The goal is a bulk modulus of 150.35 GPa, within 7.00 GPa. We test 9 crystals of three elements one by one, using MACE-MPA-0 in MACE. Earlier calculations provide the following values of mean nearest-neighbour distance.

```json
[
  {"candidate": "Ba3ZnO (Pm-3m)", "mean nearest-neighbour distance (Å)": 2.98},
  {"candidate": "HfFeH2 (Cmmm)", "mean nearest-neighbour distance (Å)": 1.93},
  {"candidate": "Na5InSe4 (P2_1/m)", "mean nearest-neighbour distance (Å)": 2.79},
  {"candidate": "TaMo3N4 (P-3m1)", "mean nearest-neighbour distance (Å)": 2.17},
  {"candidate": "YCoCu (Imma)", "mean nearest-neighbour distance (Å)": 2.69},
  {"candidate": "YGa2N3 (P-3m1)", "mean nearest-neighbour distance (Å)": 2.22},
  {"candidate": "ScHfSi (P6_3/mmc)", "mean nearest-neighbour distance (Å)": 2.78},
  {"candidate": "InNiSb (half-Heusler)", "mean nearest-neighbour distance (Å)": 2.73},
  {"candidate": "Zr3HfS8 (Pm)", "mean nearest-neighbour distance (Å)": 2.58}
]
```

Earlier results for crystals of three elements show that a larger mean nearest-neighbour distance mostly goes with a lower bulk modulus. This guides the choice.

We start with HfFeH2. It gives 190.99 GPa. Since the value is too high, we try YGa2N3. Its mean nearest-neighbour distance of 2.22 Å is larger. The result is 164.32 GPa. This is too high, so a crystal with a larger mean nearest-neighbour distance is next: Zr3HfS8, with 2.58 Å. It gives 71.96 GPa. The search ended without a match. The results so far and the search rule place the wanted mean nearest-neighbour distance between 2.22 Å and 2.58 Å. No untried candidate falls in that range. The closest result was that of YGa2N3, at 164.32 GPa.